Among 13 films that contain tungsten, we look for one whose surface energy equals 2.355 J/m² to within 0.020 J/m². The surface energy is calculated with EAM in LAMMPS, one candidate after another.

Each candidate's mean nearest-neighbour distance is already available from earlier calculations, and the table below sets these values out.

| candidate | crystal structure | film | mean nearest-neighbour distance (Å) |
|---|---|---|---|
| WMo3(100) | C2/m | 4.4 Å | 2.6805 |
| TiW2(100) | Fmmm | 4.8 Å | 2.7131 |
| W3Mo2(010) | Fmmm | 4.5 Å | 2.6971 |
| WMo6(11-20) | R-3 | 5.9 Å | 2.6776 |
| TaW3Mo(010) | Fmm2 | 6.7 Å | 2.7309 |
| Pt3W(100) | I4/mmm | 5.9 Å | 2.7193 |
| Ta2W2Mo(010) | Fmm2 | 9.1 Å | 2.7454 |
| AgW2(010) | Fmmm | 11.1 Å | 2.7342 |
| TaW3(0001) | R-3m | 3.7 Å | 2.5983 |
| WMo5(100) | C2/m | 3.8 Å | 2.6188 |
| WMo(010) | Cmme | 6.7 Å | 2.7149 |
| Ta2WMo2(100) | C2/m | 6.5 Å | 2.7112 |
| TiW5(010) | Cmmm | 6.7 Å | 2.7434 |

Within films that contain tungsten, earlier results show that a lower surface energy is mostly found together with a larger mean nearest-neighbour distance, and we let this guide the choice.

1. Beginning with WMo5(100), we find a surface energy of 2.587 J/m².
2. Since the result is too high, WMo6(11-20) comes next. Its mean nearest-neighbour distance of 2.6776 Å is larger. The calculation gives 2.398 J/m².
3. The straight line through the two most recent results reaches the target at a mean nearest-neighbour distance of about 2.6910 Å. Choosing the nearest remaining crystal, W3Mo2(010) with 2.6971 Å, we find 2.397 J/m².
4. This is too high, so a crystal with a larger mean nearest-neighbour distance is chosen next: Ta2WMo2(100), with a mean nearest-neighbour distance of 2.7112 Å. It gives 2.378 J/m².
5. By a linear estimate from the last two results, the target should lie at a mean nearest-neighbour distance of about 2.7283 Å. The candidate left that comes nearest is TaW3Mo(010), with 2.7309 Å, and its result is 2.373 J/m².

Since this is within the tolerance of the target, this crystal is the one we were looking for.